## Which of the crystals of space group Pmmm that contain platinum reaches a wanted maximum atomic spin moment

The question is which of 10 crystals of space group Pmmm that contain platinum reaches a maximum atomic spin moment of 1.94 μB, within 0.06 μB. I compute the candidates one by one with PBEsol in VASP. The density of states near the Fermi level of each candidate is known from earlier calculations and is listed below.

```
candidate    DOS within 0.2 eV of the Fermi level (states/eV per atom)
CoNiCuPt                                                          1.39
Mn2NiPt                                                           0.59
Ni3Pd2Pt3                                                         1.66
Fe2Ni4PdPt                                                        0.83
CoPdPtRu                                                          1.51
MnNi2Pt                                                           1.43
CoNiPdPt                                                          1.40
Co2Ni4PdPt                                                        1.45
Co2CuPt                                                           1.09
MnFe3Pd2Pt2                                                       1.14
```

My choice was guided by earlier results for crystals of space group Pmmm that contain platinum. In these, a higher density of states near the Fermi level mostly comes with a smaller maximum atomic spin moment.

1. I start with MnFe3Pd2Pt2, whose maximum atomic spin moment comes out at 3.18 μB.
2. That is too high, so I take a crystal with a higher density of states near the Fermi level next: Ni3Pd2Pt3, with 1.66 states/eV per atom. It gives 0.72 μB.
3. The last two results, joined by a straight line, suggest a density of states near the Fermi level of about 1.40 states/eV per atom. I take CoNiPdPt (1.40 states/eV per atom) as the nearest candidate left and get 1.91 μB.

This is the crystal I was looking for.